# KAlSiO4 (P6_3): setting the minimum direct gap by biaxial strain in the (0001) plane

For KAlSiO4 (P6_3), we search for the biaxial strain in the (0001) plane that gives a minimum direct gap of 6.44 eV, with a tolerance of 0.02 eV. The calculations use HSE06@PBE in GPAW 26.7.0. Before running these calculations, we relaxed all structures with PBEsol. The available settings are -2, -1, 0, +1 and +2 %. Nothing in between can be computed.

Our starting point is 0 %, with a result of 6.41 eV. That is too low. One run does not tell us which way to go, so we make a second run at -2 %, which gives 6.58 eV. The target lies between the results at -2 % and 0 %, so we try -1 %, which lies in between. It gives 6.50 eV. The search ends without a match. The results for -1 % and 0 %, which sit next to each other, bracket the target of 6.44 eV, yet both miss it by more than the tolerance. 0 % is closer, at 6.41 eV, and a linear estimate puts the target at about -0.3 %.